This study identifies, by calculation, the strain along [100] under uniaxial stress required for the uniaxial stress of LiAg3S2 (Ibam) to equal 0.061 GPa within 0.010 GPa. All runs use PBEsol as implemented in Quantum ESPRESSO. The settings considered here are limited to -1.5, -0.75, +0.75 and +1.5 %.

An initial run at +1.5 % yields 0.126 GPa. The present value is too high. Because more stretching needs more tensile stress, the appropriate next setting is +0.75 %, and this yields 0.067 GPa. Agreement with 0.061 GPa is thus achieved within the tolerance, concluding the search after two runs.